**Crystals of three elements: screening by mean nearest-neighbour distance**

Target: a mean nearest-neighbour distance of 2.437 Å ± 0.030 Å, sought among 10 crystals of three elements. Each candidate is a separate PBE calculation in VASP 6.6.1.

For reference, the mean atomic mass of every candidate is given below.

```
candidate	mean atomic mass (u)
ScAl2N3 (Cm)	23
Ba2ZrS4 (I4/mmm)	71
In2SbP (Cm)	96
Al2PN (R3m)	25
ZnSiBi2 (P3m1)	128
Sb4P3Cl3 (Cm)	69
ScInN2 (P-1)	47
Al2In3P5 (R3m)	55
In3PN2 (Cm)	67
PbZrO3 (I4/mcm)	69
```

Earlier work on crystals of three elements suggests that their mean atomic masses and mean nearest-neighbour distances mostly rise together, a higher mean atomic mass going with a larger mean nearest-neighbour distance. That guided the selection here. A first calculation for In3PN2 returns 2.259 Å. With the result too low, the next choice is In2SbP, which has a higher mean atomic mass (96 u). The calculation gives 2.656 Å. Draw a straight line through the last two results. It reaches the target near a mean atomic mass of 80 u. The closest remaining candidate is Ba2ZrS4 (71 u), and it gives 2.697 Å. The result for Ba2ZrS4 moved away from the target, against the rule of thumb, so mean atomic mass does not decide the matter on its own. The search continues. With the result too high, the next choice is Sb4P3Cl3, which has a lower mean atomic mass (69 u). The calculation gives 2.465 Å. As this is close enough to the target of 2.437 Å, no further crystals were examined.